**Minimum direct gap of SiSn3O8 (R-3) as a function of strain along [11-20] under uniaxial stress**

This search looks for the strain along [11-20] under uniaxial stress that gives SiSn3O8 (R-3) a minimum direct gap of 2.67 eV, with a tolerance of 0.01 eV. All runs use mBJ in VASP. The crystal structures were relaxed beforehand with r2SCAN. Runs are available only at 0, +1, +2 and +3 %.

The search starts at 0 %, which gives 2.75 eV.

The starting setting lay at the limit of the range, and its value exceeded the target. All remaining candidates lay on one side of it. +1 % was tried next and gave 2.67 eV. This meets the target of 2.67 eV within the tolerance, and the search stops after two runs.